For LiNbO3 (R-3), the biaxial strain in the (0001) plane was sought at which the density equalled 4.620 g/cm³ to within 0.008 g/cm³. The runs used PBEsol in VASP 6.6.1. Only the settings -2.25, -1.5, -0.75 and 0 % were available for the runs.

Starting at 0 %, the calculated value was 4.456 g/cm³.

The run left the value too low. As stretching a crystal usually lowers its density, the setting was moved to -1.5 %, and the result was 4.567 g/cm³.

A linear estimate from the last two runs put the target at about -2.22 %, so the next run was made at the nearest available setting, -2.25 %. It gave 4.623 g/cm³.

With the result within the tolerance around the target of 4.620 g/cm³, the search was complete after three runs.